We search 9 crystals that contain aluminium for a minimum direct gap of 1.653 eV, with a tolerance of 0.100 eV, calculating one candidate at a time with PBE in Quantum ESPRESSO. The following table gives the mean nearest-neighbour distance for each candidate, as found in earlier calculations.

| candidate | structure | mean nearest-neighbour distance (Å) |
|---|---|---|
| Al3GaSb2As2 | Amm2 | 2.5587 |
| Sc8AlInN10 | P-1 | 2.2003 |
| LaAlO3 | I4/mcm | 2.0451 |
| Ga3AlN4 | R-3m | 2.1020 |
| Sc2AlGaN4 | C2/m | 2.1400 |
| Al3InP4 | R3m | 2.3997 |
| LaAlO3 | cubic perovskite | 2.0666 |
| Y3Al3Ga2N8 | P3m1 | 1.9973 |
| K2NaAlF6 | Fm-3m | 2.1043 |

In earlier results for crystals that contain aluminium, crystals with a larger mean nearest-neighbour distance have usually had a smaller minimum direct gap. The search makes use of this trend.

1. The search begins with LaAlO3 (I4/mcm), for which the result is 3.678 eV.
2. The value lies above the target, and the next choice is therefore Sc8AlInN10, with a larger mean nearest-neighbour distance of 2.2003 Å. Its result is 1.117 eV.
3. From a straight line through the two most recent results, we need a mean nearest-neighbour distance of about 2.1678 Å. Sc2AlGaN4, with 2.1400 Å, is the closest of the remaining candidates and gives 1.674 eV.

This is the crystal we were looking for, so the search stops here.